This memo reports a search for the biaxial strain in the (10-10) plane at which CaCdC2O6 (R-3) has a band gap of 3.490 eV, to within 0.008 eV. All runs use PBEsol in GPAW 26.7.0. Runs are available only at 0, +0.5, +1 and +1.5 %.

At 0 %, the starting point, the result is 3.552 eV. Too high at the extreme setting means every candidate left lies on one side of it. The next run uses +1 % and returns 3.473 eV. Since the results at 0 % and +1 % bracket the target, the next run is at +0.5 %, which lies between them. Result: 3.513 eV. Between +0.5 % and +1 %, which are adjacent settings, the results straddle the target of 3.490 eV. Neither falls within tolerance, so the search stops with no setting found. +1 % comes closest with 3.473 eV, and a straight line between the two results gives roughly +0.79 %.